This section determines the biaxial strain in the (111) plane required for CaF2 (fluorite) to reach a maximum zone-centre phonon frequency without LO shift of 324 cm⁻¹ within 1 cm⁻¹. All runs were performed in VASP at the PBEsol level. Of all conceivable settings, runs are possible only at -1, 0, +1 and +2 %.

The search was started at -1 %, where a value of 326 cm⁻¹ was obtained.

A value that was too high was obtained with the first run, which used an extreme setting. Settings on one side only are left to be tried. 0 % was run next and yielded 320 cm⁻¹.

Between -1 % and 0 %, two adjacent settings, the target of 324 cm⁻¹ is crossed, but neither result is close enough to it. The nearest value is 326 cm⁻¹, for -1 %. By linear interpolation, the target would be reached at about -0.7 %.